Calculations with MACE-MPA-0 in MACE determine the strain along [0001] under uniaxial stress that brings the volume per atom of ScAlIn2O6 (R3) to 11.59 Å³ within 0.01 Å³. Only the settings -1, 0, +1 and +2 % are available for runs.

Run 1 at +1 %: 11.66 Å³. It is known that stretching a crystal usually gives it more volume. With the value too high, this favours −1 %, which gives 11.54 Å³. A straight line through the last two results points to about −0.2 %. The nearest setting, 0 %, gives 11.60 Å³. The search is complete after three runs, as this result lies within tolerance.